It is asked which of 12 crystals that contain nitrogen has a Young's modulus of 344.0 GPa, within 10.0 GPa. The Young's modulus is calculated with PET-OMAD-S in UPET for one candidate at a time.

The table below lists the formation energy of the candidates, as obtained in earlier calculations.

```
candidate,formation energy (eV/atom)
Ga2In4As3N3 (P3m1),0.03
ZrTiVN3 (P-3m1),-1.65
ScGaN2 (P4/mmm),-1.06
Hf3Si3N8 (P31c),-1.31
Al4SbAsN2 (P-42m),-0.47
YScN2 (P2/m),-1.93
NaCa6LiN2 (P-6m2),-0.50
Hf2TiNb2N5 (I4mm),-1.64
Ga3P2N (P3m1),-0.26
Hf3Si3N8 (P-6),-1.27
YSc2N3 (I4/mmm),-1.96
Ta5NbN3 (Cm),-1.08
```

Earlier results for crystals that contain nitrogen show that those with a higher formation energy mostly have a lower Young's modulus. This is used to guide the choice of candidates.

1. For the first candidate, Ga2In4As3N3, the calculation gives 67.9 GPa.
2. A crystal with a lower formation energy is needed because the last value is too low. The choice falls on Hf3Si3N8 (P31c) (formation energy -1.31 eV/atom), which gives 106.2 GPa.
3. Since the value falls short of the target, a candidate with a lower formation energy is chosen, namely YScN2 (-1.93 eV/atom). The calculation yields 325.9 GPa.
4. This result is too low, so a crystal with a lower formation energy is taken next: YSc2N3, with a formation energy of -1.96 eV/atom. It gives 345.1 GPa.

With this, the crystal that was sought has been found.